The search described here concerns the biaxial strain in the (001) plane at which the mean nearest-neighbour distance of FeCoNiPt (Pmmm) attains 2.5350 Å, allowing a deviation of 0.0030 Å. It relies on calculations with SevenNet-l3i5, run in SevenNet. For this purpose, computations are limited to the values -0.75, 0, +0.75 and +1.5 %.

The starting point is 0 %, which gives 2.5522 Å. It is known that stretching a crystal usually moves its atoms apart. As the value at this stage is too high, the search proceeds to -0.75 %, which gives 2.5331 Å. The result is therefore close enough to the target of 2.5350 Å, and the search ends after two runs.